Finding the biaxial strain in the (001) plane that gives SiO2 (rutile) a target band gap

For SiO2 (rutile), the biaxial strain in the (001) plane is varied until the band gap comes to 7.61 eV within 0.04 eV. Runs use ABINIT with G0W0@PBE. Structure relaxation was done separately, with PBE. Runs are possible only at -3.6, -2.4, -1.2 and 0 %.

The search starts at 0 % with a result of 7.51 eV. The first run was made at an end of the range, and its value falls short of the target. This leaves settings on one side only, and -2.4 %, run next, gives 7.96 eV. Next run at -1.2 %, between -2.4 % and 0 %, which bracket the target. It gives 7.73 eV. Neither of the neighbouring settings -1.2 % and 0 % gives a result within the tolerance, although 7.61 eV lies between their results. The nearer result is that of 0 %, 7.51 eV. The target would be reached at about -0.5 % on a straight line between them.